I searched 12 crystals that contain mercury for an effective hole mass of 0.180 mₑ, allowing 0.010 mₑ either way, calculating one candidate at a time with PBEsol in GPAW. Earlier calculations give the band gap for all candidates. I list them below.

<table>
<tr><th>candidate</th><th>structure</th><th>band gap (eV)</th></tr>
<tr><td>ZnHgS2</td><td>P-4m2</td><td>0.5</td></tr>
<tr><td>Ga2HgS4</td><td>Ama2</td><td>0.6</td></tr>
<tr><td>MgCd2HgSe4</td><td>I-42m</td><td>0.6</td></tr>
<tr><td>Mg5HgTe2Se3S</td><td>Cm</td><td>1.4</td></tr>
<tr><td>BaHg2Si2Se7</td><td>Pc</td><td>1.0</td></tr>
<tr><td>Cd3HgTe4</td><td>P-43m</td><td>0.3</td></tr>
<tr><td>MgHgSe2</td><td>P3m1</td><td>0.3</td></tr>
<tr><td>Li2HgSnSe3S</td><td>Cm</td><td>0.9</td></tr>
<tr><td>Mg3Zn2Hg3Se8</td><td>Cmm2</td><td>0.6</td></tr>
<tr><td>ZnCdHg2S4</td><td>P3m1</td><td>0.3</td></tr>
<tr><td>Mg4HgTe5</td><td>I-4</td><td>1.7</td></tr>
<tr><td>MgHgS2</td><td>P-4m2</td><td>1.1</td></tr>
</table>

Earlier results show that, among crystals that contain mercury, a larger band gap mostly goes with a larger effective hole mass. This guided which candidate I tried next. I calculated Mg5HgTe2Se3S first. The result was 0.459 mₑ. To bring the value down, I turned to a crystal with a smaller band gap. That was Li2HgSnSe3S, at 0.9 eV, which gave 0.374 mₑ. Since the result was too high, the next candidate needed a smaller band gap. I chose ZnHgS2, with 0.5 eV, and got 0.169 mₑ. Since the result was too low, the next candidate needed a larger band gap. I chose MgCd2HgSe4, with 0.6 eV, and got 0.186 mₑ. The value is close enough to 0.180 mₑ, so this crystal is the one I wanted, found after four runs.